The task is to determine the pressure at which the volume per atom of Zr2HfNb2N5 (R3m) reaches 11.35 Å³, within 0.03 Å³. This is addressed by calculations with PBE in the unnamed plane-wave code. Only the following settings can be evaluated: 0, 4, 8, 12 and 16 GPa.

An initial run is made at 0 GPa and gives 11.50 Å³. The value so far is too high. Since pressure lowers the volume per atom, the next run uses 8 GPa, which gives 11.19 Å³.

The linear estimate based on the last two runs is approximately 3.9 GPa. The closest setting that can be used is 4 GPa, and it yields 11.34 Å³. This satisfies the tolerance, and the search is concluded.

For reference, the complete set of runs is tabulated below in the sequence in which they were carried out.

| pressure (GPa) | volume per atom (Å³) |
|---|---|
| 0 | 11.50 |
| 8 | 11.19 |
| 4 | 11.34 |